At which pressure does the density of Si3Ge (P2_1/m) come to 3.201 g/cm³, within 0.007 g/cm³? We answer this with Tersoff calculations in LAMMPS 22 Jul 2025. We can run the calculation at 0, 1.5, 3 and 4.5 GPa, and at no other setting.

We start at 0 GPa. The result is 3.156 g/cm³.

The value so far is too low. We know that pressure raises the density. The next setting is therefore 3 GPa. It gives 3.253 g/cm³.

Draw a straight line through the last two points. It meets the target near 1.4 GPa. At 1.5 GPa, the closest setting, we get 3.205 g/cm³.

This is close enough. The search is complete after three runs.

The table lists every run described above, in the order in which it was made.

```
pressure (GPa)	density (g/cm³)
0	3.156
3	3.253
1.5	3.205
```